Among 10 crystals that contain bromine, a crystal is sought whose Young's modulus is 192 GPa, within 1 GPa. Each candidate is calculated in turn with PBE, using CP2K 2026.2. Earlier calculations give the volume per atom of each candidate, listed below.

```
candidate       structure  volume per atom (Å³)
Ti2BrN              P-6m2                  13.9
LiBr            rock salt                  21.1
CuBr          zinc blende                  23.6
Na4Br3Cl            Pm-3m                  26.5
Cs2Ge2I3Br3          Pmmm                  40.0
Li2BrCl            P4/mmm                  19.3
YBr3            ReO3 type                  43.3
Tl3I2Br             P-6m2                  43.3
Cs2Sn4Br5Cl5           Cm                  36.3
Rb2SeBr6            Fm-3m                  35.8
```

Within crystals that contain bromine, earlier data show that crystals with a larger volume per atom mostly have a lower Young's modulus. This is used to direct the search.

The search begins with Li2BrCl. Its Young's modulus is calculated as 48 GPa.

Since the result is too low, Ti2BrN is chosen next for its smaller volume per atom of 13.9 Å³. The result is 192 GPa.

This crystal fulfils the requirement. No further candidates are examined.